**Volume per atom of WS2 (P6_3/mmc) versus biaxial strain in the (0001) plane: search for a target value**

We search for the biaxial strain in the (0001) plane that brings the volume per atom of WS2 (P6_3/mmc) to 17.091 Å³, within 0.040 Å³, using LDA calculations in GPAW 26.7.0. Calculations are available only at -3, -2, -1 and 0 %.

A first run at −1 % gives 16.823 Å³. The result so far is too low. The search continues on the side indicated by the fact that stretching a crystal usually gives it more volume, with 0 % giving 17.093 Å³.

The result meets the target of 17.091 Å³ within tolerance, so the search stops here, after two runs. Between the runs, the interpolated setting for exactly 17.091 Å³ is about −0.01 %.